We sought the biaxial strain in the (001) plane at which the band gap of MgZnSi2N4 (Pc) reaches 3.25 eV, within 0.02 eV, using PBE calculations in GPAW. Only the settings -1, 0, +1 and +2 % are accessible in the present set of runs.

We started at +1 %, which gives 3.31 eV. The value exceeds the target, and with a single run the direction is unknown. At 0 %, a second calculation gives 3.37 eV.

Linear estimation from the last two results places the target near +2.0 %, so we ran +2 %, which yields 3.22 eV. The search ended without a match. Although the target of 3.25 eV falls between the results for +1 % and +2 %, which are adjacent settings, both lie outside the tolerance. Of the two, +2 % comes closest (3.22 eV). A straight line between them reaches the target at roughly +1.7 %.